# Finding a target volume per atom among crystals that contain gallium

Which of these 10 crystals that contain gallium has a volume per atom of 19.5 Å³, to within 0.8 Å³? We find out by calculating candidates one after another with PET-OMat-S in UPET.

The mean atomic mass of each candidate is already known and is listed below.

```
candidate,structure,mean atomic mass (u)
MnGa2SnO6,P-6m2,40.91
Li4GaAu2P,R3m,65.30
GaB3P2N2,P3m1,24.01
Sc2AlGa4InAs8,Pm,69.37
AlGaIn2Sb3As,Pmm2,95.82
Sc2Ga8Cu,P4/mmm,64.66
AlGa4InAs3P3,P1,61.53
Y2AlGaPd8,Cmmm,93.82
Sc2Ga2InN5,R3m,41.42
SrGa2Te4,Cccm,105.35
```

Earlier work on crystals that contain gallium gives a useful rule of thumb: higher mean atomic mass, mostly larger volume per atom. That is what steers the next pick. First up is Sc2AlGa4InAs8, with a volume per atom of 25.9 Å³. Too high. Next is Sc2Ga2InN5, whose mean atomic mass is lower at 41.42 u, and it gives 11.1 Å³. A linear estimate from the last two points lands at about 57.28 u for mean atomic mass. The closest remaining candidate is AlGa4InAs3P3 (61.53 u), which gives 23.1 Å³. No hit this time. With a target of 19.5 Å³ and the rule we searched by, the mean atomic mass we need lies between 41.42 u and 61.53 u, and none of the untried candidates falls inside it. This is after three runs. The closest value on record is AlGa4InAs3P3's, 23.1 Å³.